We search 10 crystals of space group P4mm that contain ruthenium for one with a density of states near the Fermi level of 1.03 states/eV per atom within 0.03 states/eV per atom, calculating the density of states near the Fermi level with PBEsol in GPAW for one candidate at a time. Before these calculations, the crystal structures are relaxed with PBE.

Each candidate's mean atomic mass, known in advance, appears in the table below.

<table>
<tr><th>candidate</th><th>mean atomic mass (u)</th></tr>
<tr><td>BaSrTiRuO6</td><td>46.99</td></tr>
<tr><td>TiTaAlRu</td><td>89.22</td></tr>
<tr><td>TiTaCuRu</td><td>98.36</td></tr>
<tr><td>TaCoPtRu</td><td>134.01</td></tr>
<tr><td>TaAlCoRu</td><td>91.98</td></tr>
<tr><td>TiCoRuW</td><td>97.93</td></tr>
<tr><td>SrTiRuPbO6</td><td>53.98</td></tr>
<tr><td>Cu2Ru2SbAs</td><td>87.65</td></tr>
<tr><td>Al3CoPtRu</td><td>72.67</td></tr>
<tr><td>CoRuSiGe</td><td>65.18</td></tr>
</table>

Earlier results for crystals of space group P4mm that contain ruthenium show that those with a higher mean atomic mass mostly have a higher density of states near the Fermi level, and this trend guides the choice among the candidates.

The search begins with SrTiRuPbO6, which yields 0.37 states/eV per atom. This is too low, so we turn to a crystal with a higher mean atomic mass: TiTaCuRu, with 98.36 u, gives 0.59 states/eV per atom. Being below the target, this points to a crystal with a higher mean atomic mass, and TaCoPtRu, at 134.01 u, yields 1.03 states/eV per atom. This crystal meets the requirement, and no further candidates need checking.